The target is a lattice parameter c of 7.339 Å for Bi3SbTe4S2 (Cm), to within 0.010 Å. The setting varied is share of Te replaced by Se, and each run uses rev-vdW-DF2 in VASP 6.6.1. Calculations are available only at the following settings: 0, 25, 50, 75 and 100 %.

The first run, at 75 %, gives 7.173 Å.

Since one run cannot show the direction, a second is made at 25 % after this low value. It returns 7.333 Å. That result meets the target of 7.339 Å within the tolerance, so no further runs are needed.